This study seeks the thickness of a film with (0001) faces that brings the mean nearest-neighbour distance of Cs (hcp) to 5.5545 Å, within 0.0050 Å, by means of PBE calculations with VASP 6.6.1. Runs could be performed exclusively at 4.4, 8.8, 13.2 and 17.6 Å, and no intermediate settings were considered.

An initial calculation at 17.6 Å yields 5.4486 Å. A result that is too low at the outermost setting leaves only one direction open. The subsequent run therefore used 8.8 Å, for which the value was 5.4634 Å. The direction was right but the step too small. A run at 4.4 Å, further along, gives 5.5523 Å. With this result inside the tolerance, the search is complete after three runs in total.